The question is at which biaxial strain in the (11-20) plane the maximum zone-centre phonon frequency without LO shift of GaInAs2 (P3m1) reaches 244.3 cm⁻¹, within 0.9 cm⁻¹. Calculations with r2SCAN in VASP answer it. Runs are possible only at the following settings: -0.75, 0, +0.75 and +1.5 %.

A first run at 0 % gives 246.3 cm⁻¹.

The result lies above the target. The direction of change is not yet known. A second run follows at +0.75 %. It gives 242.0 cm⁻¹. The search ends without a match. The target, 244.3 cm⁻¹, falls between the results for 0 % and +0.75 %. These two settings are adjacent. Neither lies within the tolerance. The best result is 246.3 cm⁻¹, obtained with 0 %. Interpolating linearly gives about +0.35 %.